### Finding a crystal with a given band gap among crystals that contain germanium

This search asks which of 12 crystals that contain germanium reaches a band gap of 5.379 eV, within 0.200 eV. We use rSCAN in GPAW and calculate one candidate at a time. Keep in mind that a different method, r2SCAN, was used to relax the crystal structures before these calculations were done.

We do not need to calculate the mean atomic mass, because it is already known for all candidates, and the table lists it.

```
candidate   structure  mean atomic mass (u)
Si2Ge2SnPb         Cm                 87.89
GeO2             Pccn                 34.88
HfTaGe2        P4/mmm                126.17
CsGeI2Br         Pmmm                107.85
Si2GeO6          C222                 24.98
MoSiGe           Fdd2                 65.55
CdGeP2          I-42d                 61.75
GeSn             Pmma                 95.67
MnCu2GeS4      Pmn2_1                 47.86
Si7Ge              Pm                 33.65
Li2AuGe         F-43m                 70.87
GeSnSeS           R3m                 75.59
```

For crystals that contain germanium, earlier results show that the mean atomic mass and the band gap mostly move in opposite directions, so that a higher mean atomic mass goes with a smaller band gap. We used this trend to pick the next candidate.

First we calculate Li2AuGe, which gives 0.000 eV. The result is below the target. Following the rule of thumb, we turn to a lower mean atomic mass and try Si7Ge (33.65 u), which gives 0.512 eV. Since we are below the target, we look for a lower mean atomic mass. For Si2GeO6 it is 24.98 u, and the result is 5.386 eV. So this is the crystal that was sought, and the search ends at this point.